This search covers 10 films with (0001) faces. The target is a surface energy of 1.74 J/m², within 0.06 J/m², and each candidate gets its own r2SCAN+rVV10 run in the unnamed code.

We already have the mean nearest-neighbour distance of every candidate from earlier calculations. The table shows them.

| candidate | crystal structure | film | mean nearest-neighbour distance (Å) |
|---|---|---|---|
| HfNi3(0001) | R-3m | 6.3 Å | 2.55 |
| Cu3Ge(0001) | P6_3/mmc | 12.5 Å | 2.55 |
| ScInO3(0001) | R-3 | 14.2 Å | 2.06 |
| MgNiO3(0001) | R-3 | 9.0 Å | 1.87 |
| Y2O3(0001) | R-3c | 10.1 Å | 2.16 |
| LiNbO3(0001) | R-3 | 18.9 Å | 1.92 |
| Co3Si(0001) | P6_3/mmc | 3.9 Å | 2.35 |
| MgTiO3(0001) | R-3 | 9.2 Å | 1.88 |
| Al4CoIr2(0001) | R-3m | 13.3 Å | 2.48 |
| ZrFe6Ge4(0001) | R-3m | 6.6 Å | 2.58 |

Earlier results show a trend for films with (0001) faces. A larger mean nearest-neighbour distance usually comes with a higher surface energy. We choose candidates with this in mind.

The search begins with Al4CoIr2(0001). The result is 1.84 J/m². Since the result is too high, the next candidate has a smaller mean nearest-neighbour distance: Co3Si(0001), at 2.35 Å, giving 2.70 J/m². For Co3Si(0001), the value moved away from the target. The mean nearest-neighbour distance does not explain everything, so we keep searching. Since the result is too high, the next candidate has a smaller mean nearest-neighbour distance: LiNbO3(0001), at 1.92 Å, giving 0.48 J/m². The linear estimate is a mean nearest-neighbour distance of about 2.16 Å. The closest remaining candidate is Y2O3(0001), at 2.16 Å, which gives 1.77 J/m². That matches 1.74 J/m². The search ends after four runs.